This section identifies which of 11 crystals that contain silver reaches a Young's modulus of 105.3 GPa to within 6.0 GPa. Each candidate is calculated in turn with r2SCAN in the unnamed code. Values of formation energy for all candidates, known from earlier calculations, are collected in the table below.

\begin{tabular}{lr}
\hline
candidate & formation energy (eV/atom) \\
\hline
BaZrAg2Te4 (Cmm2) & -0.88 \\
LaAg2 (P6/mmm) & -0.29 \\
TaAgO3 (Fd-3m) & -2.17 \\
AgBr (rock salt) & -0.55 \\
NiCu2Ag (I4/mmm) & 0.16 \\
CuAgPt (half-Heusler) & 0.22 \\
KAg2Cl3 (Immm) & -1.15 \\
AgMo3 (P4/mmm) & 0.47 \\
GaAgSe2 (I-42d) & -0.54 \\
VAg3 (P4/mmm) & 0.15 \\
MgAg2 (cubic Laves) & -0.05 \\
\hline
\end{tabular}

For crystals that contain silver, earlier results indicate that the Young's modulus is mostly higher where the formation energy is higher. This trend guides the search. BaZrAg2Te4 is calculated first and gives a Young's modulus of 25.8 GPa. This is below the target, so a crystal with a higher formation energy is next: NiCu2Ag, with 0.16 eV/atom. It gives 131.1 GPa. The linear estimate from the last two results places the target near a formation energy of -0.09 eV/atom. The closest remaining candidate is MgAg2, at -0.05 eV/atom, which yields 72.1 GPa. A straight line through the two most recent results meets the target at a formation energy near 0.07 eV/atom. The nearest remaining candidate, VAg3 with 0.15 eV/atom, gives 101.9 GPa. This matches the target of 105.3 GPa, so the search ends with this crystal.